**Selecting one of the crystals of space group R-3m by its minimum direct gap**

The question was which of 11 crystals of space group R-3m had a minimum direct gap of 2.387 eV, within 0.090 eV. The minimum direct gap was calculated with PBEsol in CP2K, one candidate at a time.

Earlier calculations had already given the volume per atom for every candidate. These values are collected below.

\begin{tabular}{lr}
\hline
candidate & volume per atom (Å³) \\
\hline
Ca2BrN & 20.1 \\
Pb2TeSe & 32.0 \\
Cs4ZrGeCl12 & 30.8 \\
GeSnTe2 & 29.6 \\
ScAgO2 & 13.6 \\
GeSnO4 & 25.3 \\
Si5GeN8 & 8.7 \\
Ba2NCl & 27.8 \\
HfTiO4 & 9.8 \\
NaBiS2 & 24.0 \\
LaCuSe2 & 33.2 \\
\hline
\end{tabular}

The selection was guided by earlier results for crystals of space group R-3m, in which the minimum direct gap was mostly smaller where the volume per atom was larger. The first candidate was ScAgO2, whose minimum direct gap came out at 2.754 eV. The result exceeded the target, and a candidate with a larger volume per atom was chosen, Ca2BrN at 20.1 Å³. This gave 2.613 eV. A straight line through the two most recent results met the target at a volume per atom of about 30.5 Å³. Since Cs4ZrGeCl12 came nearest with 30.8 Å³, it was taken next and gave 2.370 eV. The crystal examined last was accordingly the one being looked for.